# Finding the share of S replaced by Te at which LaS (rock salt) reaches a target mean nearest-neighbour distance

Question: at which share of S replaced by Te does the mean nearest-neighbour distance of LaS (rock salt) reach 3.00 Å, within 0.01 Å? Calculations with PET-OMAD-S in UPET answer it. Runs are possible only at 0, 25, 50, 75 and 100 %.

Starting at 50 %, the calculation returns 3.07 Å.

That is too high. One run does not show which way to go, so a second run follows at 100 %. It gives 3.19 Å.

A straight line through the last two results puts the target at roughly 21 %. At 25 %, the nearest setting available, the value is 3.00 Å.

This lies within the tolerance, so the search ends after three runs.